**Selecting from sheets that contain tellurium by electron affinity**

In this example we search 12 sheets that contain tellurium for an electron affinity of 4.591 eV, allowing 0.050 eV, and we calculate the electron affinity of one candidate at a time with r2SCAN in GPAW 26.7.0. The starting point for these calculations was a set of structures already relaxed with PBE.

The following table summarises the band gap for all candidates, as obtained in earlier calculations.

| candidate | band gap (eV) |
|---|---|
| Sc2Te3 | 0.9 |
| ZrHf3Te4Se4 | 0.5 |
| Sc2Te2Se | 0.7 |
| GaTe | 1.7 |
| TiTeSe | 0.5 |
| Hf2TeSeS2 | 0.3 |
| Bi2Te2Se | 1.1 |
| Hf6TeSeS10 | 1.0 |
| Ga3TeSe2 | 2.2 |
| Bi2Te3 | 1.2 |
| ZrHf2TeSe3S2 | 0.5 |
| GeBi2Te4 | 1.2 |

Within sheets that contain tellurium, earlier results show that a smaller electron affinity is mostly found together with a larger band gap, and we let this guide the choice.

1. We start with ZrHf2TeSe3S2, whose electron affinity comes out as 4.997 eV.
2. Since the result is too high, Sc2Te3 comes next. Its band gap of 0.9 eV is larger. The calculation gives 4.758 eV.
3. As the last result is too high, we pick Bi2Te2Se, whose band gap of 1.1 eV is larger, and find 4.573 eV.

The calculation for Bi2Te2Se gives 4.573 eV, which meets the target, so the search ends after three runs.